Screening crystals that contain palladium for a given minimum optical phonon frequency

This section looks for a crystal among 11 crystals that contain palladium whose minimum optical phonon frequency is 86 cm⁻¹, give or take 3 cm⁻¹. Candidates are calculated one by one with MACE-MPA-0 in MACE.

Earlier calculations give the volume per atom of each candidate, as listed below.

| candidate | structure | volume per atom (Å³) |
|---|---|---|
| Ni3Pd | Fm-3m | 12.201 |
| Ni6Pd | R-3 | 11.617 |
| Ni8Pd3Pt | C2/m | 12.564 |
| TiNi2PdGe4 | Pm | 15.312 |
| CoPdSi2 | Pmn2_1 | 13.209 |
| Au3Pd | I4/mmm | 17.316 |
| Co2PdRuSi8 | Pmmm | 14.169 |
| Nb3Pd4 | I4/mmm | 16.645 |
| Fe2Ni2PdPt3 | Pmmm | 13.733 |
| NiPd2RuGe2 | P-4m2 | 14.765 |
| Mg2ZnPd | P4/mmm | 16.742 |

Earlier results for crystals that contain palladium show that those with a larger volume per atom mostly have a lower minimum optical phonon frequency, which helps guide the choice here.

First up is NiPd2RuGe2, which gives 73 cm⁻¹. The value falls short, so we move to Co2PdRuSi8, with a smaller volume per atom of 14.169 Å³, and obtain 74 cm⁻¹. That is too low, so we turn to a crystal with a smaller volume per atom: CoPdSi2, whose volume per atom is 13.209 Å³. It gives 100 cm⁻¹. A linear estimate from the last two results points to a volume per atom near 13.726 Å³. The nearest remaining candidate is Fe2Ni2PdPt3, at 13.733 Å³, which yields 86 cm⁻¹. That makes it the crystal the search was after, and it ends after four runs.